Goal: find the biaxial strain in the (0001) plane that brings the in-plane stress of SrNi2Ag3 (P6/mmm) to 1.4 GPa, give or take 0.2 GPa. Method: PBEsol, code: VASP. Only -1, -0.5, +0.5 and +1 % are available as settings for a run.

At -1 % the result is -1.7 GPa.

The current result is too low. It helps to recall that more stretching needs more tensile stress. Following that, we moved to -0.5 %, with a result of -0.8 GPa.

A linear estimate from the last two runs points to about +0.72 %. We run at the closest available setting, +0.5 %, and get 0.8 GPa.

Drawing a straight line through the last two points puts the target near +0.87 %. So we go to +1 %, which gives 1.5 GPa.

That meets the target of 1.4 GPa within the tolerance, so no further runs are needed.

The table below collects every run mentioned so far, kept in the order it was carried out.

| strain (%) | in-plane stress (GPa) |
|---|---|
| -1 | -1.7 |
| -0.5 | -0.8 |
| 0.5 | 0.8 |
| 1 | 1.5 |